The minimum direct gap of crystals of three elements: a targeted search

The question addressed here is which of 13 crystals of three elements has a minimum direct gap of 3.381 eV, within 0.100 eV. The minimum direct gap is calculated with PBEsol in the unnamed plane-wave code, one candidate at a time. The known mean atomic masses of the candidates are listed in the table below.

| candidate | structure | mean atomic mass (u) |
|---|---|---|
| NbCu3S4 | P-43m | 51.47 |
| LiBiO3 | R-3 | 52.78 |
| Sr3SiS | P3m1 | 64.60 |
| La3YO6 | P3m1 | 60.16 |
| ScAlO3 | Pnma | 23.99 |
| Cd5S4O | I-4m2 | 70.63 |
| TaNbN2 | Imm2 | 75.47 |
| Si3GeO8 | P1 | 23.74 |
| CdTiO3 | R-3 | 41.65 |
| Al11InO17 | P6_3/mmc | 23.57 |
| ZrSi2N4 | P2_1/m | 29.06 |
| KTaO3 | cubic perovskite | 53.61 |
| YGaO3 | R32 | 41.33 |

For crystals of three elements, earlier results indicate that the minimum direct gap is mostly smaller where the mean atomic mass is higher. The choice of the next candidate follows this.

Starting with TaNbN2, the calculation gives a minimum direct gap of 0.639 eV. As the value falls short of the target, the next candidate is chosen with a lower mean atomic mass. This is YGaO3 (41.33 u), which yields 3.350 eV. Having reached the target after two runs, the search ends with this crystal.